Which of 9 crystals of two elements reaches a Young's modulus of 303.3 GPa, within 10.0 GPa? Each candidate is calculated in turn with r2SCAN in the unnamed code. The following table gives, for each candidate, the volume per atom obtained in earlier calculations.

| candidate | volume per atom (Å³) |
|---|---|
| CdSe (wurtzite) | 28.87 |
| PdGe (NiAs type) | 16.84 |
| CuS (zinc blende) | 17.22 |
| CdP2 (I4_122) | 22.43 |
| Lu2Se3 (Immm) | 27.34 |
| Mn2N (P-31m) | 9.95 |
| VN (rock salt) | 8.60 |
| TaMo2 (P-3m1) | 16.31 |
| ZrZn2 (cubic Laves) | 16.47 |

Earlier results for crystals of two elements show that those with a larger volume per atom mostly have a lower Young's modulus. The choice of candidate follows this rule.

The calculation for TaMo2, taken first, yields 265.7 GPa. The result is too low, which points to a smaller volume per atom. The next candidate is therefore Mn2N, with a volume per atom of 9.95 Å³, and it gives 300.8 GPa. This crystal matches the target, and the search ends here.